In this example we wanted to know at which pressure the band gap of BaZrAl2O6 (P2_1/m) reached 5.053 eV, within 0.006 eV. We answered this with GLLB-SC calculations in GPAW. The structures used here came from an earlier relaxation with PBEsol. We restricted ourselves to 0, 1.5, 3 and 6 GPa, because no calculations could be carried out at any other setting.

As a starting point we chose 0 GPa. The result was 5.133 eV.

We had started at one end of the range, and the result there was already too high. Because no setting lay further out on that side, the search could only continue in the other direction. The next run used 1.5 GPa and returned 5.085 eV.

A linear estimate from the last two runs put the target near 2.5 GPa. We used 3 GPa, the closest setting we could take, and obtained 5.054 eV.

This was within the tolerance, so the search stopped here.